Question: which of these 8 crystals that contain gold reaches a density of 6.93 g/cm³, within 0.20 g/cm³? I answer it by calculating candidates one by one with PBE+D4 in VASP. I use the known mean atomic mass of the candidates, given in the following table.

```
candidate,structure,mean atomic mass (u)
InCuAgAu,P4/mmm,120.8
Al5AuS8,F-43m,42.0
InAuO,Cmme,109.3
NaAuO,Cmme,78.7
GaAuTeSe,P4/mmm,118.3
InAgAu2,Pmm2,154.2
AgAuO,Cmme,106.9
AuBr,P4_2/ncm,138.4
```

In earlier results for crystals that contain gold, the density is mostly higher when the mean atomic mass is higher. This tells me which candidate to try.

For Al5AuS8, my first candidate, I obtain 3.85 g/cm³. Since that falls short, I pick NaAuO, with the higher mean atomic mass of 78.7 u. Its result is 6.99 g/cm³. This crystal meets the requirement, and the search ends.